The biaxial strain in the (110) plane is sought at which the minimum direct gap of In2CdO4 (spinel) comes to 0.94 eV, within 0.01 eV. The minimum direct gap is calculated with RPBE in GPAW. Structures: relaxed with PBE before these calculations. Given: calculations can be carried out at 0, +0.75, +1.5 and +2.25 % and at no intermediate or further setting.

First run, at 0 %: 1.11 eV. Since the first run already sat at an end of the range and came out too high, every remaining candidate lies on one side of it. Next: +1.5 %. Result: 1.01 eV. By a straight line through the last two points, the target lies at about +2.55 %. Next run at +2.25 %, the nearest possible setting, gives 0.94 eV. This is close enough to the target, and the search ends here after three runs.